**Tuning of MnNi2Sb (Pm-3m) toward a target density by means of the biaxial strain in the (001) plane**

The biaxial strain in the (001) plane at which the density of MnNi2Sb (Pm-3m) reaches 8.98 g/cm³, within 0.01 g/cm³, is determined from calculations with PBEsol in VASP. The settings accessible to the calculations are restricted to -3.6, -2.4, -1.2 and 0 %.

The initial run is performed at -1.2 % and gives 8.89 g/cm³. The last value was found to be too low. This points to the side of -3.6 %, because stretching a crystal usually lowers its density, and a value of 8.98 g/cm³ was obtained with that setting. This is within the tolerance of the target, 8.98 g/cm³, and the search was ended after two runs.